# Finding a crystal of a chosen mean nearest-neighbour distance among crystals that contain nitrogen

A search is made among 13 crystals that contain nitrogen for a mean nearest-neighbour distance of 2.18 Å, within 0.01 Å. One candidate at a time is calculated, with MACE-MPA-0 in MACE. Listed below is the mean atomic mass of each candidate, known beforehand.

```
candidate            mean atomic mass (u)
Sc3Al2BN6 (C2/m)                       24
WMoN (R3m)                             98
Hf2CN (C2/m)                           96
Hf5Si4N (R-3m)                        102
Sc2Al2InN5 (R-3m)                      33
Fe2Ni2N (P4/mmm)                       49
Ti3V2N5 (Immm)                         32
Hf3CN (R32)                           112
Co3InN (Pm-3m)                         61
TiNb2N3 (Immm)                         46
ZrHfNb4C2N4 (C2/m)                     60
TaMoCN (P3m1)                          76
AlGa2InAs2N2 (P3m1)                    57
```

Among crystals that contain nitrogen, a higher mean atomic mass has mostly gone with a larger mean nearest-neighbour distance in earlier results. The choice is guided by this.

1. AlGa2InAs2N2 is calculated first. Its mean nearest-neighbour distance comes out as 2.16 Å.
2. To bring the result up, Co3InN is calculated next, with a higher mean atomic mass of 61 u. It gives 2.08 Å.
3. The rule of thumb fails for Co3InN: its result lies further from the target. The mean atomic mass therefore does not decide alone. More candidates follow. Since the last value falls short of the target, a candidate with a higher mean atomic mass is chosen. TaMoCN (76 u) gives 2.19 Å.

This crystal meets the target. The search was completed in three runs.